Among 8 crystals of space group I4/mmm, which one reaches a Debye temperature of 571 K, to within 20 K? Candidates are calculated one by one with PBEsol in the unnamed plane-wave code.

Here is the mean atomic mass of each candidate, known beforehand.

```
candidate,mean atomic mass (u)
Zr3RuN4,53.85
K2Na3I5,78.17
W4Mo3,146.17
TiNb2CN2,45.62
Pt5Rh3,160.52
YAl4N5,26.69
Ti2TaW5,149.49
Nb3CN2,53.12
```

Earlier results for crystals of space group I4/mmm show that those with a higher mean atomic mass mostly have a lower Debye temperature. This guides the choice of the next candidate.

W4Mo3 is calculated first and gives 401 K.

That is too low, so the next candidate should have a lower mean atomic mass: Zr3RuN4, with 53.85 u. It gives 564 K.

The search is complete after two runs, since this crystal is the one that was looked for.